The question is which of 8 crystals of space group Pm has an effective electron mass of 0.25 mₑ, within 0.03 mₑ. I calculated the effective electron mass for one candidate at a time, with LAK in VASP. The geometries come from an earlier relaxation with PBE. That is not the method behind the values here.

Here is the minimum direct gap of each candidate, taken from earlier calculations.

```
candidate	minimum direct gap (eV)
Hf2GeN4	2.12
GeSn2N4	0.85
AlIn3As3P	1.09
HfSi3GeSnN8	2.72
Al2GaBN4	4.45
Cs2SnPbBr3Cl3	1.92
Al2BAsN4	2.81
Ti2SnPb3O9	2.66
```

Among crystals of space group Pm, a larger minimum direct gap mostly goes with a larger effective electron mass. That is what earlier results show. It guided my choice here.

AlIn3As3P came first. Its effective electron mass is 0.08 mₑ.

This falls short. Cs2SnPbBr3Cl3 has a larger minimum direct gap, 1.92 eV, so I tried it next. It gives 0.25 mₑ.

So this is the crystal that meets 0.25 mₑ.